## Matching a required maximum zone-centre phonon frequency without LO shift within crystals that contain potassium

Goal: among 11 crystals that contain potassium, find one with a maximum zone-centre phonon frequency without LO shift of 784.70 cm⁻¹ within 20.00 cm⁻¹. The maximum zone-centre phonon frequency without LO shift is computed with MACE-MPA-0 in MACE for one candidate after another. For each candidate I already have the mean atomic mass:

```
candidate           mean atomic mass (u)
K2HfRuO6 (Fm-3m)                    45.4
KYMgH6 (P3m1)                       17.6
K2MoBr3Cl3 (R3m)                    57.8
KLuZr2O6 (Pmm2)                     49.3
KScZr2O6 (Amm2)                     36.2
KMnCu3S4 (P-43m)                    45.9
KInSe2 (I-42d)                      78.0
KAs2 (cubic Laves)                  63.0
KLaCr2O6 (P4/mmm)                   37.8
KLaHf2O6 (Pmm2)                     63.1
KZn4AsO3 (P-6m2)                    47.1
```

Earlier results for crystals that contain potassium show that those with a higher mean atomic mass mostly have a lower maximum zone-centre phonon frequency without LO shift. This relation guides the choice among the candidates. Starting with KLaCr2O6, I obtain a maximum zone-centre phonon frequency without LO shift of 429.21 cm⁻¹. The value lies below the target, which points to a lower mean atomic mass. The next candidate is KYMgH6, with 17.6 u, and it yields 1313.48 cm⁻¹. A linear estimate from the last two results points to a mean atomic mass near 29.7 u. The closest remaining crystal is KScZr2O6, at 36.2 u, which gives 771.80 cm⁻¹. This crystal meets the criterion, so I stopped after three runs.